## Biaxial strain in the (001) plane needed to reach a target density in Pt3Sn (Cu3Au type)

For Pt3Sn (Cu3Au type), the question is which biaxial strain in the (001) plane gives a density of 18.321 g/cm³, within 0.020 g/cm³. Calculations with PBEsol, run in the unnamed plane-wave code, are used to answer it. Calculations are available only at the following settings: -1, 0, +1 and +2 %.

At +1 %, the starting point, the result is 18.049 g/cm³. The value so far is too low. Since stretching a crystal usually lowers its density, the next setting to try is 0 %, which gives 18.180 g/cm³. A linear estimate from the last two results puts the target near -1.1 %. We run the closest available setting, -1 %, and obtain 18.313 g/cm³. That result is close enough to the target of 18.321 g/cm³, and no further runs are needed.